Here I determine, with PET-OMat-S calculations in UPET, the pressure at which Al4SbAsN2 (P3m1) has a change in volume per atom of -14.30 % within 0.50 %. Runs were possible only at 5, 10, 15 and 20 GPa, so the answer is limited to these settings.

The run at 5 GPa comes first and gives -5.10 %.

At the extreme setting used first, the computed value is too high. The remaining settings lie on a single side, and 15 GPa is taken next. It gives -11.65 %.

The last two runs, joined by a straight line, point to about 19.0 GPa. I take 20 GPa as the nearest setting and obtain -14.37 %.

With this, the search is done. The result is within the tolerance, and it took three runs.